Which biaxial strain in the (0001) plane brings NbWTeSe3 (P3m1) to the target strain normal to the plane?

This part looks for the biaxial strain in the (0001) plane that gives NbWTeSe3 (P3m1) a strain normal to the plane of −0.5 %, within 0.2 %. All runs use PBE+D3(BJ) in GPAW. The workflow supports runs at -3, -1.5, +1.5 and +3 % and at no other settings.

Our first run is at −3 % and gives 1.8 %.

So far the result is too high. We know that a crystal that is stretched in a plane usually gets thinner across it, and that points the search toward +1.5 %. The run with +1.5 % gave −0.6 %.

That falls within the tolerance, which finishes the search after two runs.